At which strain along [001] under uniaxial stress does the volume per atom of GaInN2 (P-4m2) come to 13.120 Å³, within 0.007 Å³? We answer this with LDA runs in SIESTA. We can run the calculations only at 0, +1.5, +3 and +4.5 %.

First run at +4.5 %: 13.261 Å³. So far the value is too high, and stretching a crystal usually gives it more volume. This points to +3 % as the next setting. It gives 13.211 Å³.

A straight line through the last two runs reaches the target at about +0.3 %. The nearest available setting is 0 %, and it gives 13.116 Å³. The value is close enough to 13.120 Å³, so the search closes after three runs.